# A search among crystals of space group P-3m1 for a given Fermi velocity

We ask which of 9 crystals of space group P-3m1 has a Fermi velocity of 11.67 ×10⁵ m/s, within 0.30 ×10⁵ m/s, and calculate the Fermi velocity one candidate at a time with LDA in VASP. The structures come from a prior relaxation with PBEsol.

The known mean atomic mass of all candidates appears in the table below.

\begin{tabular}{lr}
\hline
candidate & mean atomic mass (u) \\
\hline
CrPtTe2 & 125.57 \\
TiCrSb2 & 85.85 \\
Nb2CN & 52.96 \\
LiAuSn2 & 110.33 \\
MnFeTe2 & 91.50 \\
CuAuSn2 & 124.48 \\
CuAu2 & 152.50 \\
MnPdTe2 & 104.14 \\
TiCrSe2 & 64.45 \\
\hline
\end{tabular}

Among crystals of space group P-3m1, a higher mean atomic mass mostly goes with a higher Fermi velocity, according to earlier results. The search uses this to pick the next candidate.

1. Our first calculation, on TiCrSb2, returns 2.22 ×10⁵ m/s.
2. Since the value lies below the target, we choose a higher mean atomic mass and calculate CuAu2 (152.50 u), which gives 11.55 ×10⁵ m/s.

This crystal meets 11.67 ×10⁵ m/s, and the search concludes.